## Solution: a crystal among crystals of space group Pmn2_1 with a set minimum direct gap

The task is to find, among 8 crystals of space group Pmn2_1, one whose minimum direct gap is 2.7 eV to within 0.1 eV. Each candidate is calculated separately with r2SCAN in VASP. Before these calculations, the structures had been relaxed with PBEsol. For all candidates, the mean atomic mass is known in advance:

| candidate | mean atomic mass (u) |
|---|---|
| MgZnO2 | 30.4 |
| TiGeO4 | 30.7 |
| In2PBr | 85.1 |
| RuAsP | 69.0 |
| HfGeO4 | 52.5 |
| CdTeO4 | 50.7 |
| AlBN2 | 16.5 |
| ZrTiO4 | 33.8 |

Earlier results for crystals of space group Pmn2_1 show that those with a higher mean atomic mass mostly have a smaller minimum direct gap. This guides the choice.

Our first choice is AlBN2, and its minimum direct gap is 5.1 eV. To bring the value down, we pick a crystal whose mean atomic mass is higher: HfGeO4, at 52.5 u. The result is 2.7 eV. The search is therefore complete after two runs, and this crystal is the answer.